Sought: the biaxial strain in the (001) plane that brings the in-plane stress of ZrTi3N4 (Cmmm) to -9.365 GPa, within 0.900 GPa. Each run uses PBE in VASP. Runs are restricted to -1.6, -0.8, +0.8 and +1.6 %, and the search is confined to these settings.

The first run, at -0.8 %, gives -4.467 GPa. It is known that more stretching needs more tensile stress. Because the current value is too high, the next run used -1.6 % and obtained -9.146 GPa. This is within the tolerance. The search is complete after two runs.